**Finding the biaxial strain in the (001) plane that gives V6GeSn (Pm-3) the strain normal to the plane I want**

The aim is to locate the biaxial strain in the (001) plane for which the strain normal to the plane of V6GeSn (Pm-3) comes to −1.737 % within 0.300 %, using SevenNet-0 in SevenNet. Only -3, -1.5, +1.5 and +3 % are available as settings for the runs.

At −3 %, the first result is 3.459 %.

At this point the result is too high. We know that a crystal that is stretched in a plane usually gets thinner across it, so the search moves to +1.5 %, and that run gives −1.738 %. This is close enough to the target of −1.737 %, and the search ends after two runs.